## The mean nearest-neighbour distance of crystals that contain hafnium: a screening

Calculations with PBE in VASP, one candidate at a time, should find which of 12 crystals that contain hafnium has a mean nearest-neighbour distance of 2.03 Å within 0.02 Å. The table below lists the mean atomic mass of each candidate, which is already known:

| candidate | structure | mean atomic mass (u) |
|---|---|---|
| SrHfO3 | Amm2 | 63 |
| BaSrZrHfO6 | C2/c | 59 |
| HfTi3O8 | P3m1 | 38 |
| HfSi | Pnma | 103 |
| Hf3GeSnC3 | P3m1 | 95 |
| Hf2TaVC2 | Cm | 102 |
| HfV2SiC2 | P3m1 | 55 |
| ZrHfO4 | Pmma | 56 |
| Hf3Ge | Pm-3n | 152 |
| HfSiC2 | P3m1 | 58 |
| BaHfFe2O6 | R3 | 52 |
| Sr2HfRuO6 | P4/mmm | 55 |

To choose among the candidates, the search uses what earlier results show for crystals that contain hafnium, namely that a higher mean atomic mass mostly comes with a larger mean nearest-neighbour distance.

We begin with SrHfO3 and obtain 2.21 Å. A lower mean atomic mass should bring the value down, so we try HfTi3O8 (38 u) and find 1.83 Å. Joining the last two results by a straight line, we expect the target at a mean atomic mass of about 51 u. BaHfFe2O6, at 52 u, lies nearest and gives 2.03 Å. That matches the target of 2.03 Å, and the search stops after three runs.